# Biaxial strain in the (111) plane as a means of setting the minimum direct gap of AlP (zinc blende)

The aim is to identify the biaxial strain in the (111) plane for which AlP (zinc blende) exhibits a minimum direct gap of 3.007 eV within 0.020 eV. The calculations employ PBEsol as implemented in PySCF 2.15.1. Structural relaxation preceded the present calculations and was carried out with PBE. Runs could be performed exclusively at -1.6, -0.8, 0, +0.8 and +1.6 %, and no intermediate settings were considered.

An initial calculation at +1.6 % yields 2.655 eV.
A result that is too low at the outermost setting leaves only one direction open. The subsequent run therefore used 0 %, for which the value was 3.001 eV.
The value thus meets the target of 3.007 eV within the stated tolerance, and the search ends here after two runs.